## Matching a set density of states near the Fermi level within crystals that contain tantalum

Target: a density of states near the Fermi level of 0.16 states/eV per atom, give or take 0.01 states/eV per atom. Candidates: 9 crystals that contain tantalum. Method: optB88-vdW in CP2K 2026.2, one crystal per run. The crystal structures were relaxed beforehand with PBE+D3(BJ), a different method from the one used here.

Known beforehand, the mean atomic mass of the candidates:

```
candidate  structure  mean atomic mass (u)
Ta2WS6            Cm                    82
TaSe2      CdI2 type                   113
TaMoSe4           Cm                    99
LiTa2S4        P-3m1                    71
TaSnSe2S2         Pm                    87
TaSe2       P6_3/mmc                   113
ZrHfTaS6          Cm                    71
ZrHfTaSe6         Cm                   103
TaNbPdS6          Cm                    64
```

Earlier results for crystals that contain tantalum show that those with a higher mean atomic mass mostly have a higher density of states near the Fermi level. That guides the choice here. The first crystal calculated is ZrHfTaSe6. Result: 0.31 states/eV per atom. Above target. Next is TaSnSe2S2, with a lower mean atomic mass of 87 u. Result: 0.39 states/eV per atom. That is further off, although the mean atomic mass of TaSnSe2S2 pointed the other way. So the mean atomic mass is only a guide. The search continues. Since that is too high, we pick a crystal with a lower mean atomic mass, namely TaNbPdS6 at 64 u. It gives 0.16 states/eV per atom. This is the crystal that was sought, with a value matching 0.16 states/eV per atom.